Which pressure gives MgAuSn (half-Heusler) a density of 8.63 g/cm³, to within 0.03 g/cm³? We find out by calculating with PET-MAD-S 1.6 in UPET 0.3.1. The settings we can actually compute are 0, 1.5, 3, 4.5 and 6 GPa, and that is the full list.

The first run, at 0 GPa, gives 8.44 g/cm³.
Right now we are too low. Here the physics helps: pressure raises the density. That points us to 3 GPa, which gives 8.78 g/cm³.
A straight line through our last two results says about 1.7 GPa. We pick 1.5 GPa, the setting nearest to it, and get 8.62 g/cm³.
That falls inside the tolerance around the target, and we are done after three runs.